The question for this part of the work was at what share of Te replaced by Se the density of PbTe (rock salt) comes to 8.685 g/cm³, within 0.004 g/cm³. We answered it with LDA calculations in CP2K 2026.2. Only the settings 0, 25, 50, 75 and 100 % were available for runs, and no values between them have been computed.

We began at 0 % and obtained 8.677 g/cm³. After the first run, made at an extreme of the range, came out too low, the direction of the search was fixed, and the following run at 25 % produced 8.686 g/cm³.

Since this is within the tolerance, the search was complete. The runs suggest, by interpolation, that the precise value of 8.685 g/cm³ would be obtained at around 22.2 %.